Selection among crystals of space group Pm that contain phosphorus by minimum direct gap

To identify which of 13 crystals of space group Pm that contain phosphorus has a minimum direct gap of 1.839 eV within 0.080 eV, we compute the minimum direct gap of individual candidates sequentially with r2SCAN in the unnamed plane-wave code. For each candidate, the volume per atom has been determined in earlier calculations. These values are collected below.

| candidate | volume per atom (Å³) |
|---|---|
| Zr2As3PS12 | 26.968 |
| Al3GaSb2AsP | 25.221 |
| Ta2NbPO10 | 12.977 |
| Ga7BP8 | 18.988 |
| Al7GaP8 | 20.532 |
| In2AsP | 27.090 |
| Al2In2As3P | 24.807 |
| Al4SbAsP2 | 23.192 |
| Ga4SbAsP2 | 22.916 |
| Ga2AsP | 21.461 |
| AlGa2As2P | 21.948 |
| GaIn2BP4 | 20.540 |
| TaNbP2O10 | 12.322 |

Earlier results for crystals of space group Pm that contain phosphorus show that those with a larger volume per atom mostly have a smaller minimum direct gap. This tendency guides the choice of candidates.

The search starts with TaNbP2O10, which gives 2.439 eV. The value lies above the target. The next candidate, Ga7BP8, has a larger volume per atom of 18.988 Å³ and gives 1.314 eV. The result being too low, the search proceeds to Ta2NbPO10, whose volume per atom of 12.977 Å³ is smaller. It returns 2.393 eV. Based on the results obtained so far and the rule guiding the search, the desired crystal would be expected to have a volume per atom between 12.977 Å³ and 18.988 Å³. None of the remaining candidates falls within this interval, so the search concludes without a match after three runs. The closest result was that of Ga7BP8, at 1.314 eV.